Matching the band gap of AuBr (P4_2/ncm) to a target value through the number of layers

For AuBr (P4_2/ncm), the number of layers giving a band gap of 1.559 eV (within 0.020 eV) is determined by a series of PBE+D3(BJ) runs in GPAW. Calculations are available for 1, 2, 3 and 5 layers only.

The first calculation, at 2 layers, results in 1.607 eV. The value is too high. Since one run does not show which way to go, a second run is made at 3 layers, giving 1.550 eV. The target is thus met within the tolerance after two runs.